The question is which biaxial strain in the (001) plane gives ZnSe (zinc blende) a mean nearest-neighbour distance of 2.4772 Å, within 0.0006 Å. Runs at several settings with SevenNet-0 in SevenNet answer it. For reference, the available settings are -2.4, -1.6, -0.8 and 0 %, and no others.

The first run, at -0.8 %, gives 2.4814 Å. The current value is too high. From physics, stretching a crystal usually moves its atoms apart, so the search steps to -2.4 %. This gives 2.4732 Å.

From the last two runs, a linear estimate gives roughly -1.62 %. The next run is at -1.6 %, the nearest available setting, with a result of 2.4772 Å. This falls within the tolerance, so the search is complete.

The table below lists every run described above, in the order in which they were made.

| strain (%) | mean nearest-neighbour distance (Å) |
|---|---|
| -0.8 | 2.4814 |
| -2.4 | 2.4732 |
| -1.6 | 2.4772 |